At which strain along a shortest lattice vector under uniaxial stress does the minimum direct gap of PtTe2 (single layer) reach 1.79 eV, within 0.01 eV? Calculations with PBE0@PBE in GPAW 26.7.0 answer this. All calculations start from structures that had been relaxed with PBE. Runs can only be done at 0, +0.75, +1.5 and +2.25 %. Nothing in between is available.

A first run at 0 % gives a value of 1.94 eV. With the first run at an extreme setting giving too high a value, there was only one way to go, and +1.5 % was run next, giving 1.84 eV. A straight line through the last two runs reaches the target at about +2.25 %. The nearest available setting is +2.25 %, which gives 1.79 eV. This lies within the tolerance, and the search ends.